### Selection of a crystal by electron affinity among films that contain zinc

Target: an electron affinity of 3.67 eV, within 0.05 eV. Candidates: 12 films that contain zinc. Method: r2SCAN in GPAW, one candidate per run.

Values of band gap for each candidate, from earlier calculations, are listed below.

```
candidate,crystal structure,film,band gap (eV)
MgZn2Te3(11-20),P3m1,4.4 Å,3.0
Zn5HgTe6(010),Cm,6.5 Å,1.9
Zn2TeS(11-20),R3m,6.1 Å,2.2
Zn2CdSe3(11-20),P3m1,4.1 Å,2.6
CdZnS2(11-20),R3m,7.9 Å,2.4
ZnSnSb2(110),I-42d,4.4 Å,0.7
ZnHgSe2(11-20),R3m,8.3 Å,1.4
ZnCdO2(11-20),R3m,6.9 Å,1.1
ZnSiP2(110),I-42d,7.6 Å,1.2
ZnCd2TeSe2(11-20),P3m1,8.8 Å,1.8
MgZn2O3(010),Imm2,19.4 Å,2.0
Zn3Se2S(100),Cmc2_1,5.9 Å,3.0
```

Earlier results for films that contain zinc show that those with a larger band gap mostly have a smaller electron affinity. This guides the choice of candidates.

Starting with Zn3Se2S(100), the result is 3.37 eV.

Since the value is below the target, Zn2CdSe3(11-20) is chosen next for its smaller band gap of 2.6 eV. It yields 3.44 eV.

The linear estimate is a band gap of about 1.3 eV. Among the candidates not yet calculated, ZnHgSe2(11-20) is closest with 1.4 eV. It gives 4.38 eV.

A straight line through the last two results puts the target at a band gap of about 2.3 eV. Of the remaining candidates, Zn2TeS(11-20) comes nearest (2.2 eV), and it gives 3.55 eV.

Fitting a straight line to the last two points, the target corresponds to a band gap near 2.1 eV. MgZn2O3(010), at 2.0 eV, is the nearest candidate left and yields 4.25 eV.

Search status: closed, no match. Expected band gap of the wanted crystal: 2.0 eV to 2.2 eV, as inferred from the completed runs and the search rule. Untried candidates in this interval: none. Closest result: Zn2TeS(11-20), with 3.55 eV.